Target: formation energy of -0.664 eV/atom ± 0.070 eV/atom among 11 crystals of space group Cmm2. Candidates are calculated one by one with PBEsol in Quantum ESPRESSO. The table lists the volume per atom of each candidate, taken from earlier calculations.

\begin{tabular}{lr}
\hline
candidate & volume per atom (Å³) \\
\hline
TiIrW2O8 & 10.87 \\
Sc3In5N8 & 14.91 \\
CdHg3Te2S2 & 29.75 \\
In8Te3SeS4 & 26.93 \\
IrW2MoO8 & 10.96 \\
ZrCo5RuGe6 & 13.14 \\
Ba2SrTi3O9 & 12.42 \\
TaNbW2 & 16.49 \\
Ti2TaVS8 & 18.68 \\
CdPb3Te2S2 & 28.29 \\
Zn3CdSe2S2 & 22.06 \\
\hline
\end{tabular}

For crystals of space group Cmm2, earlier results link volume per atom and formation energy: where the volume per atom is larger, the formation energy is mostly higher as well. This sets the order of the search. Run 1, Ba2SrTi3O9: -3.240 eV/atom. The result is too low. Moving to a larger volume per atom, CdHg3Te2S2 at 29.75 Å³ gives -0.203 eV/atom. Drawing a straight line through the last two results gives about 27.12 Å³ for the volume per atom. Of those left, In8Te3SeS4 (26.93 Å³) is nearest: -0.351 eV/atom. Linear estimate: target near volume per atom 20.97 Å³. Zn3CdSe2S2, at 22.06 Å³, is closest among those left and gives -0.684 eV/atom. The search ends with Zn3CdSe2S2 at -0.684 eV/atom. Target -0.664 eV/atom, four runs in total.